## Finding a desired effective hole mass among crystals of four elements

The goal is an effective hole mass of 1.1 mₑ, within 0.1 mₑ. We test 10 crystals of four elements one by one, using AM05 in SIESTA. Before these calculations, all structures had been relaxed with PBE.

The table lists the band gap of each candidate, taken from earlier calculations.

| candidate | structure | band gap (eV) |
|---|---|---|
| Y2Sc3AlN6 | P3m1 | 1.41 |
| Zr2HfSiO8 | Cmmm | 2.29 |
| ZrHfGe2O8 | C2/m | 1.18 |
| NbSbH2O6 | R-3 | 1.93 |
| MgZnCd2O4 | P3m1 | 0.40 |
| Al2Ga2AsP3 | Amm2 | 1.37 |
| Li3LaSeC | P3m1 | 1.64 |
| Mg2ZnCdO4 | P4mm | 0.45 |
| Sc3Al2BN6 | P3m1 | 2.67 |
| KYTi2O6 | P4/mmm | 1.53 |

Among crystals of four elements, those with a larger band gap mostly have a larger effective hole mass, according to earlier results. The search uses this trend.

1. For Y2Sc3AlN6, the first candidate, the effective hole mass is 0.5 mₑ.
2. Since this is too low, a crystal with a larger band gap is taken next: NbSbH2O6, with a band gap of 1.93 eV, which gives 1.1 mₑ.

The result is close enough to 1.1 mₑ, so this is the crystal looked for.